At which share of As replaced by P the lattice parameter a of AlBAsN (P-6m2) reaches 3.191 Å, within 0.005 Å, is determined below by a series of PBE+D3(BJ) calculations in VASP. The available runs are restricted to the settings 0, 25, 50, 75 and 100 %.

Starting at 0 %, the calculation returns 3.253 Å. Because the initial run was made at the extreme setting and its value was too high, the search could continue in one direction only. At 25 % the value is 3.228 Å. The direction of the last step was correct, but the target was not reached. Continuing to 50 % gives 3.204 Å. From the last two runs, a linear estimate puts the target at approximately 64 %. The next run is therefore at 75 %, the nearest setting available, and gives 3.179 Å. No setting meets the tolerance. The target of 3.191 Å lies between the results for the neighbouring settings 50 % and 75 %, but neither is close enough. The nearer of the two is 75 %, with 3.179 Å. Linear interpolation between the two results reaches the target at about 63 %.

All calculations are collected in the following table, in order of execution.

```
share replaced (%)  a (Å)
0                   3.253
25                  3.228
50                  3.204
75                  3.179
```